The task is to find the strain along [0001] under uniaxial stress that brings the density of Mg5Co9P7 (P-6) to 5.621 g/cm³ within 0.004 g/cm³. I use PBEsol in VASP 6.6.1 for each run. Only the following settings can be computed: -2, -1, 0, +1 and +2 %.

Starting at -1 %, I get 5.666 g/cm³. With the value too high, I use the fact that stretching a crystal usually lowers its density and pick +1 % next. This gives 5.621 g/cm³. With this I have met the target of 5.621 g/cm³ after two runs.